# Biaxial strain in the (10-10) plane and the strain normal to the plane of InBAsP (P3m1)

This section asks one question. What biaxial strain in the (10-10) plane gives InBAsP (P3m1) a strain normal to the plane of 1.0 %, within 0.1 %? Runs with PBEsol in VASP settle it. The available settings are -1.6, -0.8, +0.8 and +1.6 %. No others can be used.

At +0.8 %, the first run yields −0.6 %. The current result is too low. Because a crystal that is stretched in a plane usually gets thinner across it, the search turned to −0.8 %, which gave 0.6 %.

The last two runs define a straight line. It meets the target near −1.33 %. The nearest setting we can use is −1.6 %, which gives 1.2 %. Two neighbouring settings, −1.6 % and −0.8 %, bracket the target of 1.0 %. Their results both fall outside the tolerance. No other settings lie between them. The best is −1.6 %, with 1.2 %. Interpolating in a straight line gives about −1.33 %.

Each run is listed in the table below, in sequence.

| strain (%) | normal strain (%) |
|---|---|
| 0.8 | −0.6 |
| −0.8 | 0.6 |
| −1.6 | 1.2 |